# Finding a wanted formation energy among crystals that contain barium

The aim is to find which of 10 crystals that contain barium has a formation energy of -2.46 eV/atom, within 0.10 eV/atom. The formation energy is calculated with PBEsol in the unnamed code, one candidate at a time.

Values of the volume per atom for the candidates are known from earlier calculations and are collected below.

| candidate | structure | volume per atom (Å³) |
|---|---|---|
| BaMgSi | P4/nmm | 27.23 |
| BaScBO3F2 | P-62c | 12.73 |
| BaSb | P-6m2 | 41.48 |
| Ba2SrCaNb2O9 | P-3m1 | 15.10 |
| BaSc2HfO6 | P4/mmm | 12.64 |
| BaCrSb2 | I4/mmm | 28.51 |
| BaNb6O16 | Amm2 | 13.03 |
| Ba2TaGaO6 | Fm-3m | 12.94 |
| Ba2Nb2O7 | C2/m | 19.99 |
| Ba2CuO2F | R-3m | 21.05 |

Earlier results for crystals that contain barium indicate that the volume per atom and the formation energy mostly rise together. Candidates with a larger volume per atom are therefore expected to have a higher formation energy.

The first candidate is BaNb6O16, whose formation energy comes out as -2.78 eV/atom. Since the result is below the target, a crystal with a larger volume per atom is chosen next. This is Ba2SrCaNb2O9, whose volume per atom is 15.10 Å³, and its result is -2.92 eV/atom. With Ba2SrCaNb2O9, the result moves away from the target rather than toward it. The volume per atom is evidently not all that counts, and further candidates are needed. Since the result is below the target, a crystal with a larger volume per atom is chosen next. This is Ba2Nb2O7, whose volume per atom is 19.99 Å³, and its result is -2.89 eV/atom. Because the last result is too low, the search moves to a crystal with a larger volume per atom, namely Ba2CuO2F (21.05 Å³). The result is -2.40 eV/atom. That result is within the tolerance, so this is the crystal that was sought.